At what biaxial strain in its plane does MnBiSbTe4 (single layer) reach an ionisation energy of 4.70 eV, within 0.01 eV? Calculations with PBE in VASP can answer that, as follows. The set of settings is fixed at 0, +1.2, +2.4 and +3.6 %, and runs outside that set are not possible.

A first run at 0 % comes out at 4.60 eV.

The first run used a setting at one end of the range, and its value came out too low. That leaves only the settings on one side, so the next run uses +2.4 %. It gives 4.79 eV.

A linear estimate based on the last two runs suggests +1.3 %. The closest setting is +1.2 %, and the calculation there gives 4.70 eV.

That counts as a match for the target, and the search is finished after three runs.